Search over 13 films with (010) faces for a surface energy of 1.53 J/m², within 0.07 J/m². Method: PET-MAD-S 1.6+D3(BJ). Program: UPET. One candidate per run. From earlier calculations, the candidates have the following values of mean nearest-neighbour distance.

| candidate | crystal structure | film | mean nearest-neighbour distance (Å) |
|---|---|---|---|
| ZrHfO4(010) | P2_1/m | 3.4 Å | 1.9661 |
| MgSiN2(010) | Pna2_1 | 13.0 Å | 1.7920 |
| Cd5HgS6(010) | Cm | 18.9 Å | 2.5026 |
| ZnSnAsP(010) | Cc | 4.1 Å | 2.3896 |
| GaB2AsN2(010) | Cm | 4.5 Å | 1.6562 |
| MgTa2O6(010) | Pmn2_1 | 11.0 Å | 1.8912 |
| Al2Ga2InAs5(010) | Cm | 8.2 Å | 2.4479 |
| LaNbO4(010) | C2/c | 5.7 Å | 1.9287 |
| ZnCdSb3I(010) | Cc | 5.0 Å | 2.7088 |
| In3Sb2P(010) | Imm2 | 6.7 Å | 2.6542 |
| ZnGeN2(010) | Pna2_1 | 16.2 Å | 1.8704 |
| NaBiS2(010) | Fdd2 | 11.6 Å | 2.6575 |
| Cd5Se2S3(010) | Cm | 8.4 Å | 2.5053 |

For films with (010) faces, earlier results indicate that the surface energy is mostly lower where the mean nearest-neighbour distance is larger. The search uses this to decide which candidate to try.

Starting with MgSiN2(010) gives a surface energy of 2.38 J/m².

That is too high. So the next candidate has a larger mean nearest-neighbour distance: Al2Ga2InAs5(010), with 2.4479 Å. It gives 0.85 J/m².

That is too low. So the next candidate has a smaller mean nearest-neighbour distance: ZrHfO4(010), with 1.9661 Å. It gives 1.35 J/m².

A linear estimate from the last two results gives a mean nearest-neighbour distance of about 1.7927 Å. The nearest candidate left is ZnGeN2(010) (1.8704 Å). Result: 2.09 J/m².

Linear estimate: a mean nearest-neighbour distance of about 1.9428 Å. Nearest remaining candidate: LaNbO4(010), with 1.9287 Å. Result: 1.15 J/m².

Too low. Next is a crystal with a smaller mean nearest-neighbour distance, MgTa2O6(010) at 1.8912 Å. Result: 1.50 J/m².

This is the one that was looked for, with the target of 1.53 J/m² met.